This entry tracks a search over share of Si replaced by Al for Si3C (P-4m2). The target is a lattice parameter c of 5.19 Å within 0.02 Å, and each run uses r2SCAN in VASP. Of all possible settings, only 0, 4.17, 8.33 and 16.67 % can be used in a run.

Starting point 0 % yields 5.00 Å. Undershoot on run one, taken at the limit of the settings. Moving inward to 8.33 %, the value is 5.18 Å. Close enough to 5.19 Å. Done after two runs.